### Crystals that contain mercury: selection by elastic constant C11

To identify which of 11 crystals that contain mercury had an elastic constant C11 of 68 GPa within 2 GPa, the candidates were calculated individually with PET-MAD-S 1.6 in UPET.

Values of the mean nearest-neighbour distance for each candidate were available from earlier calculations and are listed in the following table.

| candidate | mean nearest-neighbour distance (Å) |
|---|---|
| Mg3Hg2SeS4 (R3m) | 2.5022 |
| Mg3Hg3Te4Se2 (P3m1) | 2.7325 |
| HgSe2 (Pa-3) | 2.5246 |
| BeHgS2 (P4/mmm) | 2.5707 |
| Hg6Se5S (P3m1) | 2.6561 |
| Li3Hg (Fm-3m) | 2.8121 |
| Cd2HgTe3 (P3m1) | 2.8383 |
| Li2HgPbTe4 (I-42m) | 2.7596 |
| Zn5HgTe5Se (P3m1) | 2.6205 |
| CdHg2Te2Se (P3m1) | 2.7582 |
| MgZn5Hg2Te8 (P3m1) | 2.6867 |

Earlier work on crystals that contain mercury had shown a general tendency for a larger mean nearest-neighbour distance to accompany a lower elastic constant C11, and the search followed this tendency.

1. The first candidate was Cd2HgTe3, whose elastic constant C11 came out as 54 GPa.
2. The value lay below the target, so the search moved to a smaller mean nearest-neighbour distance. For Li2HgPbTe4, with 2.7596 Å, the calculation gave 33 GPa.
3. Against the expected tendency, Li2HgPbTe4 gave a value further from the target, so the mean nearest-neighbour distance could not account for everything. As the value fell short of the target, the next candidate was Hg6Se5S, whose mean nearest-neighbour distance was smaller at 2.6561 Å. The result was 67 GPa.

The crystal that met the target was Hg6Se5S, with 67 GPa, found after three runs.